## Pressure as a means to set the band gap of MgO (rock salt)

The question is at which pressure the band gap of MgO (rock salt) reaches 4.96 eV, within 0.01 eV. Calculations with PBE+D2 in ABINIT 10.8.3 answer it. The available runs are limited to 0, 1.5, 3 and 4.5 GPa.

Starting at 4.5 GPa, the value is 5.11 eV.

Too high a result at the end of the range leaves only one direction open. The first run gave such a result. The next run therefore uses 1.5 GPa. It yields 4.95 eV.

That is within the tolerance, so no further run is needed.

Interpolation between the runs puts the exact value of 4.96 eV at about 1.69 GPa.